Which of 13 films with (110) faces that contain nitrogen has a surface energy of 1.459 J/m², within 0.080 J/m²? To answer this, the surface energy is computed with PET-OMat-S, using UPET, for one candidate at a time. Earlier calculations give the mean nearest-neighbour distance of each candidate, as listed in the following table.

```
candidate,crystal structure,film,mean nearest-neighbour distance (Å)
Zr2CN(110),P4/mmm,9.3 Å,2.2630
Mg2SbN3(110),Cmc2_1,15.4 Å,2.0152
ZrTi2CN2(110),I4mm,8.7 Å,2.0963
LuYN2(110),P4/mmm,7.1 Å,2.3325
HfTiCrN3(110),I4mm,8.6 Å,2.0532
BN(110),zinc blende,9.0 Å,1.5241
Ti2CN(110),P4/mmm,4.2 Å,2.0640
YScN2(110),P4/mmm,4.7 Å,2.1865
Ta2Nb3CN4(110),I4/mmm,6.6 Å,2.1445
Hf3C2N(110),I4/mmm,6.9 Å,2.2618
Nb2Cr2CN(110),P4mm,8.6 Å,2.0262
SiN2(110),Pa-3,9.4 Å,1.6033
SrCaN(110),P2/m,6.3 Å,2.3778
```

Earlier results for films with (110) faces that contain nitrogen indicate that the mean nearest-neighbour distance and the surface energy mostly move in opposite directions. Candidates with a larger mean nearest-neighbour distance are therefore expected to have a lower surface energy.

The first candidate is BN(110), whose surface energy comes out as 2.803 J/m².

Since the result is above the target, a crystal with a larger mean nearest-neighbour distance is chosen next. This is Mg2SbN3(110), whose mean nearest-neighbour distance is 2.0152 Å, and its result is 1.496 J/m².

This is close enough to the target of 1.459 J/m², and the search among the crystals ends here.